Selection of crystals that contain lithium by density of states near the Fermi level

Among 8 crystals that contain lithium, one is sought whose density of states near the Fermi level lies within 0.02 states/eV per atom of 0.56 states/eV per atom. Candidates are calculated one after the other, using RPBE in SIESTA 5.4.2. Earlier calculations provide these values of the volume per atom:

```
candidate	structure	volume per atom (Å³)
CaLiZn2	F-43m	19.0
NaLiHg	P-6m2	23.5
Li2PbSbN	P4/mmm	19.4
LiLa2Rh2	P4/mbm	23.9
LiHf2	I4/mmm	21.5
Li2Mg3Au	P-3m1	19.0
Li2AgSn	F-43m	18.8
Li3GaIn	R3m	18.1
```

For crystals that contain lithium, the volume per atom and the density of states near the Fermi level mostly rise together. Earlier results show this. The choice of the next candidate follows it.

The first run is for Li2AgSn. Its density of states near the Fermi level is 0.28 states/eV per atom.

Too low. LiHf2 is chosen next for its larger volume per atom of 21.5 Å³. The result is 0.57 states/eV per atom.

That is close enough to 0.56 states/eV per atom. This crystal is the one looked for.